Finding the biaxial strain in the (001) plane that gives ZrTi3NbN5 (I4mm) a chosen density

The density of ZrTi3NbN5 (I4mm) should come to 6.565 g/cm³, within 0.030 g/cm³. The question is which biaxial strain in the (001) plane achieves this. Runs with PET-OMat-S in UPET are used to find out. Only -3, -1.5, 0, +1.5 and +3 % can be used. Other settings are not available for runs.

The search starts at 0 %. The result is 6.295 g/cm³. The value so far is too low. It is known that stretching a crystal usually lowers its density. The next setting is therefore -1.5 %. It gives 6.425 g/cm³. A linear estimate from the last two runs points to about -3.1 %. The closest setting that can be used is -3 %. The result there is 6.545 g/cm³. The result meets the target of 6.565 g/cm³ within the tolerance. The search stops after three runs.